**The strain along [0001] under uniaxial stress at which WMoSe4 (P-6m2) attains a specified band gap**

For WMoSe4 (P-6m2), the question is which strain along [0001] under uniaxial stress yields a band gap of 0.67 eV, within 0.01 eV. The answer is sought through LDA calculations performed with Elk 10.4.9. Prior to these calculations, all structures were relaxed using PBE+D3(BJ). The admissible settings are limited to -2.25, -1.5, -0.75 and 0 %.

A first calculation is made at -2.25 %, with the result 0.62 eV. An extreme setting was used for the first run, and the resulting value fell short of the target. The remaining settings all lie on one side of it. Of these, -1.5 % came next and gave 0.66 eV. The value is sufficiently close to the target of 0.67 eV, and the search is complete after two runs.